For NbVO4 (Cmmm), the biaxial strain in the (010) plane is sought at which the volume per atom equals 11.276 Å³ to within 0.020 Å³. The calculations use PBEsol in Quantum ESPRESSO. The runs are restricted to the settings 0, +1, +2 and +3 %. Intermediate values cannot be computed.

Starting at 0 %, the result is 10.769 Å³. The value obtained is too low. Physically, stretching a crystal usually gives it more volume. The search accordingly proceeds to +1 %, with a result of 10.933 Å³. A linear estimate through the two latest runs gives about +3.1 %. The run at the nearest setting, +3 %, yields 11.267 Å³. The target is 11.276 Å³, and this result falls within the tolerance. The search ends after three runs.